Among 11 films that contain caesium, we look for one with an ionisation energy of 3.088 eV, to within 0.200 eV. Each candidate is calculated in turn with HSE06, using VASP. The crystal structures were relaxed beforehand with PBE.

Before choosing, we list the band gap of each candidate, which earlier calculations have already provided.

```
candidate,crystal structure,film,band gap (eV)
Cs5Sr2BiSb2(100),I4mm,12.0 Å,0.5
Cs2RbTlI4(11-20),–,"11 Å, Tl at the surface",4.3
Cs2PdC2(11-20),P-3m1,8.6 Å,1.5
CsRbI2(11-20),–,"11 Å, Rb at the surface",4.4
CsRbICl(11-20),R3m,7.7 Å,4.3
CsI3(001),Pnma,15.7 Å,2.8
Cs2GaAgCl6(11-20),P-3m1,14.8 Å,3.7
Cs2CdF4(001),I4/mmm,22.3 Å,5.9
CsI(110),CsCl type,9.9 Å,4.2
Cs2O(11-20),R-3m,10.7 Å,1.4
CsCl(001),rock salt,14.2 Å,5.8
```

In earlier results for films that contain caesium, the band gap and the ionisation energy mostly rise together: a larger band gap tends to come with a higher ionisation energy. This informs which candidate we take.

We start with CsRbICl(11-20), which gives 5.760 eV.

Since the value is too high, we pick a candidate with a smaller band gap. That is Cs2PdC2(11-20), at 1.5 eV, which yields 2.988 eV.

That matches the target of 3.088 eV, so this crystal is the one sought.